Finding the strain along [010] under uniaxial stress at which Na2TeH2O (Pm) reaches a chosen band gap

We want to know the strain along [010] under uniaxial stress for which the band gap of Na2TeH2O (Pm) comes to 1.39 eV within 0.01 eV. Calculations with PBEsol, carried out in GPAW 26.7.0, will tell us. For this task, the runs have been set up at -3, -2, -1 and 0 % and at no other settings.

A first run at -2 % gives a value of 1.31 eV. That is below the target, but one point is not enough to know in which direction to move. A second run at -1 % gives 1.35 eV.

If we draw a straight line through the two most recent results, it meets the target near 0.0 %. We therefore run at 0 %, the closest setting we can use, and get 1.39 eV. The result is within the accepted tolerance, so we can stop.